At what pressure does the mean nearest-neighbour distance of MnI2 (CdI2 type) reach 2.89 Å, to within 0.01 Å? We answer this with calculations using rev-vdW-DF2 in VASP 6.6.1. The setting cannot be varied freely here, because results can be obtained at 0, 2, 4, 6 and 8 GPa and at no other values.

Our first run is made at 4 GPa, and it gives 2.83 Å.

At this stage the value is too low. It is known that pressure usually brings the atoms closer together, and so the setting 0 GPa should bring the value closer to the target. The run gives 2.89 Å. The result is within the tolerance of the target, so we stop here, having made two runs.